### Searching crystals of space group Pmm2 that contain tellurium for a chosen volume per atom

The goal here is to find, among 9 crystals of space group Pmm2 that contain tellurium, a crystal with a volume per atom of 35.83 Å³, within 0.40 Å³. Each candidate is calculated separately with PBE in VASP.

Here are the candidates with their mean atomic mass, which is known in advance.

| candidate | mean atomic mass (u) |
|---|---|
| MgZn2CdTe4 | 97.2 |
| MgHgTeSe | 107.9 |
| MgZnCd2Te3Se | 97.0 |
| CsInTeSe | 113.6 |
| Cd2Sn2TeSeS2 | 91.6 |
| MgCdHg2Te4 | 131.0 |
| Cd4TeS3 | 84.2 |
| Zn8Te3Se3S2 | 75.4 |
| ScGe2Bi3Te4Se4 | 117.4 |

Among crystals of space group Pmm2 that contain tellurium, earlier results suggest that the volume per atom is mostly larger when the mean atomic mass is higher. The search makes use of this trend.

1. The first candidate is Zn8Te3Se3S2, with a volume per atom of 21.97 Å³.
2. The value falls short of the target, so we go to a higher mean atomic mass. For ScGe2Bi3Te4Se4 (mean atomic mass 117.4 u), the result is 31.19 Å³.
3. The value lies below the target. We therefore choose a crystal with a higher mean atomic mass, namely MgCdHg2Te4 (131.0 u), which gives 36.08 Å³.

Since this is close enough to 35.83 Å³, we have found the crystal and stop here after three runs.